Among 11 crystals of space group Fm-3m, we look for a band gap of 1.504 eV within 0.100 eV. Candidates are run one after another, with LDA in VASP. All crystal structures had been relaxed with r2SCAN before these calculations. Each candidate's mean atomic mass is given here:

<table>
<tr><th>candidate</th><th>mean atomic mass (u)</th></tr>
<tr><td>Sr2HfGeO6</td><td>52.24</td></tr>
<tr><td>K2TaNbO6</td><td>44.80</td></tr>
<tr><td>Rb2PdCl6</td><td>54.45</td></tr>
<tr><td>Cs2TaBr6</td><td>102.91</td></tr>
<tr><td>CsTlCl3</td><td>88.73</td></tr>
<tr><td>Ba2TaAsO6</td><td>62.65</td></tr>
<tr><td>K2TaBiO6</td><td>56.41</td></tr>
<tr><td>Ba2NbRuO6</td><td>56.46</td></tr>
<tr><td>Ca2TaAlO6</td><td>38.41</td></tr>
<tr><td>BaSrTi2O6</td><td>41.67</td></tr>
<tr><td>ZrHfPb2O6</td><td>78.01</td></tr>
</table>

Among crystals of space group Fm-3m, mean atomic mass and band gap mostly move in opposite directions: a higher mean atomic mass tends to mean a smaller band gap. This guides our choice.

First candidate: Sr2HfGeO6, with 4.518 eV.

Too high. Next is Cs2TaBr6, whose mean atomic mass is higher, at 102.91 u. The result is 0.000 eV.

The linear estimate is a mean atomic mass of about 86.04 u. The closest remaining candidate is CsTlCl3, at 88.73 u, which gives 0.886 eV.

Fitting a straight line to the last two results points to about 78.84 u in mean atomic mass. Among those left, ZrHfPb2O6 is nearest with 78.01 u. Its result is 2.313 eV.

Across four runs, the search did not reach its goal. The data and the guiding rule place the wanted mean atomic mass between 78.01 u and 88.73 u. There is no untried candidate in that interval. The nearest value was 0.886 eV, for CsTlCl3.